## Locating a target minimum direct gap among crystals of four elements

Among 13 crystals of four elements, the one with a minimum direct gap of 1.480 eV, within 0.080 eV, was sought. The minimum direct gap was calculated for one candidate at a time at the PBE level with CP2K. The crystal structures had been relaxed beforehand with r2SCAN+rVV10. The mean atomic mass of each candidate, which is already known, is listed in the following table.

| candidate | structure | mean atomic mass (u) |
|---|---|---|
| SnBiSbTe4 | C2/m | 137 |
| PtSn2Se3S3 | Cm | 85 |
| HfSi2GeO8 | Pmm2 | 36 |
| Bi4Sb2Te8S | C2/m | 142 |
| GeBiSb3Se7 | P3m1 | 100 |
| HfTi2GeS8 | Pmm2 | 50 |
| HfTa2GeO8 | Pmm2 | 62 |
| GeBiSb3Te7 | P3m1 | 128 |
| GeBiSb3S7 | P3m1 | 73 |
| Sr2TaBiO6 | Pmm2 | 66 |
| Ca2TaBiO6 | Pmm2 | 57 |
| HfGeSn2O8 | Pmm2 | 51 |
| SiPbTeC | R3m | 94 |

Among crystals of four elements, a higher mean atomic mass has been found in earlier results to go mostly with a smaller minimum direct gap, and the selection was guided accordingly.

The first candidate was Bi4Sb2Te8S, for which a minimum direct gap of 0.227 eV was obtained. A crystal with a lower mean atomic mass was required, since the result was too low. For SiPbTeC, with 94 u, the calculation yielded 0.646 eV. This result is too low, so a crystal with a lower mean atomic mass was chosen next: HfTa2GeO8, whose mean atomic mass is 62 u. It gave 1.363 eV. Fitting a straight line to the last two results pointed to a mean atomic mass of about 57 u. Next was Ca2TaBiO6, with 57 u, the nearest available. Result: 1.931 eV. The search was ended without a match after four runs. From the results obtained and the rule used to guide the search, the wanted crystal would be expected to have a mean atomic mass between 57 u and 62 u, but none of the untried candidates falls within this interval. The closest value was found for HfTa2GeO8, at 1.363 eV.